We sought, among 13 crystals that contain yttrium, a crystal with a Debye temperature of 414.37 K, within 20.00 K. The Debye temperature was calculated for one candidate at a time with SevenNet-l3i5 in SevenNet. The table below lists the candidates together with their mean atomic mass, which is known in advance.

```
candidate         mean atomic mass (u)
YScAl2O6 (P-3m1)                  28.4
Y2VGaO7 (Cm)                      37.3
LuYO3 (P3m1)                      62.4
YAlGa (Cmcm)                      61.9
YAl2GaO6 (R3)                     30.9
YCoNi3B (C222)                    55.8
Y2ScAlO6 (P-6m2)                  34.6
YSc4GaN6 (P2/m)                   35.2
Y2VPO8 (I-4m2)                    32.3
NaLiY2Se4 (Cm)                    65.5
YTiTa2O8 (C2)                     52.2
YGaCu2O4 (Imm2)                   43.7
Y3Al4GaO12 (R3)                   31.8
```

Previous results for crystals that contain yttrium show a general tendency for the Debye temperature to be lower when the mean atomic mass is higher, and candidates were chosen with this in mind.

The calculation for YScAl2O6, the first candidate, gives 669.16 K.

Since the result is too high, a candidate with a higher mean atomic mass was selected, namely YTiTa2O8 (52.2 u), which gives 370.39 K.

Being below the target, this result points to a lower mean atomic mass. YGaCu2O4, with 43.7 u, was therefore calculated next and gives 388.47 K.

Joining the last two points by a straight line suggests a mean atomic mass of roughly 31.5 u. We therefore calculated Y3Al4GaO12 (31.8 u), the closest of those left, obtaining 627.24 K.

As the result exceeds the target, we turned to Y2VGaO7, whose mean atomic mass is higher (37.3 u). The calculated value is 403.47 K.

Its value matches the target of 414.37 K within the tolerance, so this is the crystal being looked for.